The target is a density of 4.202 g/cm³ for Sc4AlN5 (R-3m), within 0.020 g/cm³, and the setting to find is the biaxial strain in the (0001) plane. The runs used PBEsol in Quantum ESPRESSO 7.5. Runs are possible only at -2.4, -1.2, 0, +1.2 and +2.4 %.

Run one, at 0 %: 4.349 g/cm³. The value so far is too high. Since stretching a crystal usually lowers its density, the next run was +1.2 %, which gave 4.269 g/cm³. A linear estimate through the last two runs gives about +2.2 %. +2.4 % is the nearest setting there, with 4.190 g/cm³. +2.4 % gives 4.190 g/cm³, which meets the target. The search took three runs.